The search covers 11 crystals that contain tungsten. The goal is a minimum direct gap of 1.420 eV within 0.050 eV, calculated for each candidate in turn with rVV10 in the unnamed code. The following table shows, for each candidate, the formation energy that earlier calculations report.

```json
[
  {"candidate": "WMo3Te8 (P-6m2)", "formation energy (eV/atom)": -0.13},
  {"candidate": "WMo3Se8 (P-6m2)", "formation energy (eV/atom)": -0.56},
  {"candidate": "W3MoS8 (P-6m2)", "formation energy (eV/atom)": -0.92},
  {"candidate": "WMoO6 (P2_1/m)", "formation energy (eV/atom)": -2.17},
  {"candidate": "WMoSe4 (P-6m2)", "formation energy (eV/atom)": -0.53},
  {"candidate": "WMo3Te4Se4 (P3m1)", "formation energy (eV/atom)": -0.33},
  {"candidate": "WMoO6 (Pm)", "formation energy (eV/atom)": -2.18},
  {"candidate": "WMoTe2S2 (Cm)", "formation energy (eV/atom)": -0.49},
  {"candidate": "WMoTeS3 (P2_1/m)", "formation energy (eV/atom)": -0.70},
  {"candidate": "W3Te5O (Cm)", "formation energy (eV/atom)": -0.22},
  {"candidate": "W3MoSe2S6 (P3m1)", "formation energy (eV/atom)": -0.81}
]
```

We pick candidates with a simple rule that holds for crystals that contain tungsten: a higher formation energy usually comes with a smaller minimum direct gap.

The search begins with WMoTe2S2. The calculation yields a minimum direct gap of 0.905 eV.

To raise the value, you take W3MoS8, with a lower formation energy (-0.92 eV/atom), and obtain 1.360 eV.

Too low, so you choose WMoO6 (P2_1/m), whose formation energy is lower at -2.17 eV/atom. The calculation gives 2.224 eV.

The search ends here without a match. The results so far and the rule that guides the search place the formation energy of the wanted crystal between -2.17 eV/atom and -0.92 eV/atom, but none of the untried candidates lies in that range. The closest result is that of W3MoS8, at 1.360 eV.